For HfGeN2O (Cc), which biaxial strain in the (001) plane gives a density of 5.866 g/cm³, within 0.005 g/cm³? We answer this with calculations in VASP 6.6.1, using PBEsol. Calculations can be run only at the following settings: -1.5, -1, -0.5 and 0 %.

A first calculation at 0 % yields 5.761 g/cm³.

The current value is too low. It is known that stretching a crystal usually lowers its density, so the appropriate next step is -0.5 %, for which the value is 5.792 g/cm³.

Drawing a straight line through the last two results, we expect the target at about -1.69 %. The nearest setting we can use is -1.5 %. It gives 5.863 g/cm³.

The result falls within the tolerance, so no further runs are needed. In all, three runs were made.

Below, the runs just described are listed in the order in which they took place.

| strain (%) | density (g/cm³) |
|---|---|
| 0 | 5.761 |
| -0.5 | 5.792 |
| -1.5 | 5.863 |